**Selecting a crystal by volume per atom among crystals that contain lead**

Here, 14 crystals that contain lead are candidates, and the task is to find one whose volume per atom is 31.985 Å³, within 0.900 Å³. Volume per atom is calculated for each in turn with PBE in VASP.

The mean atomic mass of each candidate is already known and is listed below.

\begin{tabular}{lrr}
\hline
candidate & structure & mean atomic mass (u) \\
\hline
BaCu2PbO4 & Amm2 & 67 \\
Pb4TeS3 & Pm-3m & 132 \\
Pb2SeS & P-4m2 & 131 \\
Sr2SnPbO6 & Fm-3m & 60 \\
MgSnPb4Se6 & P2/m & 120 \\
Pt4Si3Pb3 & P-6m2 & 149 \\
HfTiPb2Se6 & Pmm2 & 111 \\
SnPb2SeS2 & Cm & 113 \\
Mg2PbSe2S & P-3m1 & 74 \\
GePbCl4 & Pmn2\_1 & 70 \\
CsSnPbBr5 & Fmmm & 107 \\
ZnPb3Te4 & R-3m & 150 \\
KLiPbN2 & P-4m2 & 56 \\
ZrSnPb2O6 & R3m & 72 \\
\hline
\end{tabular}

Earlier results for crystals that contain lead show that those with a higher mean atomic mass mostly have a larger volume per atom, and this guides the choice.

The search begins with MgSnPb4Se6, which gives 28.183 Å³. Since the result is too low, Pb4TeS3 is chosen for its higher mean atomic mass (132 u). It gives 29.331 Å³. Pt4Si3Pb3 follows, as its mean atomic mass of 149 u is higher and the last result was too low. The result is 22.469 Å³. Against the rule of thumb, Pt4Si3Pb3 lies further from the target, which shows that mean atomic mass alone does not decide. The search continues. ZnPb3Te4 follows, as its mean atomic mass of 150 u is higher and the last result was too low. The result is 32.341 Å³. The search is complete, since this crystal's result is within the tolerance.